A lattice parameter a of 6.8867 Å, within 0.0600 Å, is to be found among 10 crystals with the fluorite structure. Calculations with PBE in VASP 6.6.1 are carried out for one candidate at a time. The following table gives the mean atomic mass of the candidates, which is available before any calculation is made.

| candidate | mean atomic mass (u) |
|---|---|
| PtSb2 | 146.20 |
| TeS2 | 63.91 |
| HfBr2 | 112.77 |
| AlCo2 | 48.28 |
| SnSe2 | 92.22 |
| SiF2 | 22.03 |
| WSi2 | 80.00 |
| RbBr2 | 81.76 |
| CsRe2 | 168.44 |
| GaSe2 | 75.89 |

The choice is guided by a trend seen in earlier results for crystals with the fluorite structure: among them, a higher mean atomic mass mostly goes with a larger lattice parameter a. A value of 6.5048 Å results for GaSe2, the first candidate. A crystal with a higher mean atomic mass is needed because the last value is too low. The choice falls on SnSe2 (mean atomic mass 92.22 u), which gives 6.8903 Å. With this, the crystal that was sought has been found.